The goal is a band gap of 3.89 eV, within 0.02 eV, for Mg4Se3S (Pm-3m), and the setting we vary is the shear strain between [001] and [110]. All runs use GLLB-SC in GPAW 26.7.0. Before these calculations, all structures were relaxed with PBE. Only the settings 0, +1.2, +2.4 and +3.6 % are available for runs, so the search is limited to these.

At 0 %, the first calculation yields 4.11 eV. Since the extreme setting we began with gave a value that was too high, the search could only proceed in one direction. Running +1.2 % next gave 4.02 eV. The linear estimate from the last two runs is about +2.9 %. The closest setting we can use is +2.4 %, which yields 3.93 eV. The change was in the right direction but not large enough, so the next run at +3.6 % goes further and gives 3.84 eV. The search ends without a setting that meets the tolerance. The target of 3.89 eV lies between the results for the neighbouring settings +2.4 % and +3.6 %, but neither comes close enough. The nearer of the two is +2.4 %, with 3.93 eV, and a straight line between the two results reaches the target at about +2.9 %.